The question here is at which strain along [0001] under uniaxial stress the transverse strain of K4SeS (R-3m) reaches -0.545 %, within 0.050 %. Calculations with PET-OMat-S in UPET 0.3.1 are used to answer it. Calculations are available only at the following settings: -1.6, -0.8, +0.8 and +1.6 %.

A first calculation at -1.6 % yields 0.489 %.

With the result too high, we can rely on a simple physical fact: a crystal that is stretched in one direction usually shrinks across it. The setting that this suggests next is +0.8 %, and it gives -0.278 %.

Following a straight line through the previous two results leads to about +1.64 %, so the next run is at +1.6 %. It gives -0.530 %.

This is within the tolerance, so +1.6 %, with -0.530 %, answers the question after three runs.